Which of 10 crystals of space group I-42m reaches a density of states near the Fermi level of 0.39 states/eV per atom within 0.01 states/eV per atom? I address this with LAK calculations in VASP 6.6.1, one candidate after another. Before these calculations, I relaxed the crystal structures with a different method, r2SCAN.

Below, the candidates are listed with their mean atomic mass, which is already known.

\begin{tabular}{lr}
\hline
candidate & mean atomic mass (u) \\
\hline
BaNbAl2O6 & 38 \\
KYNb2O6 & 41 \\
CdAu2SnTe4 & 142 \\
KLaRu2O6 & 48 \\
SrNbAl2O6 & 33 \\
KNb2BiO6 & 53 \\
Au3AsS4 & 99 \\
RbV2SbO6 & 41 \\
KScNb2O6 & 37 \\
CdAu2GeTe4 & 136 \\
\hline
\end{tabular}

Earlier results for crystals of space group I-42m show that those with a higher mean atomic mass mostly have a lower density of states near the Fermi level. I use this trend to guide the choice of the next candidate.

KLaRu2O6 is calculated first and gives 0.28 states/eV per atom. The result falls short of the target. I therefore choose KScNb2O6, whose mean atomic mass is lower at 37 u, and obtain 0.60 states/eV per atom. Too high. A crystal with a higher mean atomic mass comes next, namely KYNb2O6 at 41 u, which gives 0.39 states/eV per atom. This crystal is the one sought, as its value is close enough to 0.39 states/eV per atom to meet the tolerance.